Calculations with PBEsol in Quantum ESPRESSO, one candidate at a time, are used to find which of 12 crystals that contain aluminium has a Debye temperature of 348 K, within 20 K.

The table below lists the volume per atom for each candidate, taken from earlier calculations.

```
candidate         structure  volume per atom (Å³)
Sc2AlNi3              P-3m1                13.989
Al3BAs2P2              P3m1                19.347
Al2CO                 P-4m2                11.101
Al2Cu          antifluorite                15.580
AlBPN                  P3m1                11.434
Al2HgS4                 I-4                22.116
ScAl2InN4              P4mm                10.269
Ba2SrAl3Ge3H3            R3                20.078
Al3CoRh2              P-3m1                12.568
Sc2AlGaN4               R3m                10.016
AlPO4                   I-4                15.492
AlN                     R3m                10.496
```

Earlier calculations on crystals that contain aluminium show that the Debye temperature mostly decreases as the volume per atom increases. This rule, which we apply only to crystals that contain aluminium, guides the choice.

1. We start with Sc2AlGaN4. The calculation gives 816 K.
2. We are above the target, so we move to Al3BAs2P2, with a larger volume per atom of 19.347 Å³. Its result is 473 K.
3. This is too high, so we turn to a crystal with a larger volume per atom: Al2HgS4, with 22.116 Å³. It gives 275 K.
4. A straight line through the last two results puts the target at a volume per atom of about 21.095 Å³. Of the remaining crystals, Ba2SrAl3Ge3H3 comes nearest (20.078 Å³), and it gives 358 K.

That matches the target of 348 K, and the search is complete.